This entry records a search among 12 crystals of two elements for a minimum direct gap of 5.605 eV, within 0.200 eV. I run r2SCAN in the unnamed plane-wave code for one candidate at a time.

For reference, here is the volume per atom of every candidate from earlier calculations.

| candidate | volume per atom (Å³) |
|---|---|
| FeAs2 (Pnnm) | 15.00 |
| MoO3 (P2_1/c) | 13.40 |
| SiO2 (I-42d) | 14.89 |
| Li2O (antifluorite) | 7.97 |
| TiO2 (P4_2/mnm) | 10.40 |
| Cu2Se (Pn-3m) | 23.12 |
| Cr2S3 (R-3) | 17.22 |
| MgO (rock salt) | 9.29 |
| RbCl (rock salt) | 36.18 |
| WO3 (P-42_1m) | 13.94 |
| CdSb (Pbca) | 29.43 |
| Mg3Bi2 (P-3m1) | 27.91 |

The choice is guided by earlier results for crystals of two elements, where a larger volume per atom has mostly come with a smaller minimum direct gap.

The first candidate is Cu2Se, and its minimum direct gap comes out as 1.915 eV. That is too low, so I take a crystal with a smaller volume per atom: MgO, with 9.29 Å³. It gives 5.684 eV. I stopped here, since this crystal fits the target of 5.605 eV.